So, for Si3Ge3N8 (Imm2), we're looking for the biaxial strain in the (001) plane where the mean nearest-neighbour distance comes out at 1.878 Å, within 0.001 Å. Each run is a PBE calculation in VASP. Before guessing, remember that the setting can only be -2, -1, 0, +1 and +2 %, because those are the runs we are able to do.

At 0 %, the first calculation comes out at 1.869 Å. With the value too low, and given that stretching a crystal usually moves its atoms apart, the next setting to try is +2 %. It gives 1.879 Å. So +2 % is our answer, with 1.879 Å, found in two runs.